For Sc2PBr3 (P4/mmm), the question is which share of Br replaced by Cl yields a lattice parameter a of 5.3627 Å, within 0.0020 Å. The answer is sought through PBE calculations performed with GPAW 26.7.0. The admissible settings are limited to 0, 33.3, 66.7 and 100 %.

The search begins at 0 %, which gives 5.3750 Å. An extreme setting was used for the first run, and the resulting value exceeded the target. The remaining settings all lie on one side of it. Of these, 66.7 % came next and gave 5.3568 Å.

A straight line through the last two runs reaches the target at about 45 %. The nearest available setting, 33.3 %, gives 5.3627 Å. With 5.3627 Å at 33.3 %, the requirement is satisfied. In all, three runs were made.